The task is to determine at which biaxial strain in the (110) plane the volume per atom of TiRu (CsCl type) comes to 15.19 Å³ within 0.03 Å³. Each run is a PBE calculation in CP2K. Runs are available only at 0, +1, +2 and +3 %, and no intermediate settings may be used.

A first calculation at +2 % yields 15.04 Å³.

So far the value is too low. Since stretching a crystal usually gives it more volume, the next setting should lie on the side that corrects this, and we therefore try +3 %, which gives 15.21 Å³.

Since this is close enough to the target of 15.19 Å³, no further runs are needed.

To hit 15.19 Å³ exactly, interpolation between the runs suggests a setting of about +2.88 %.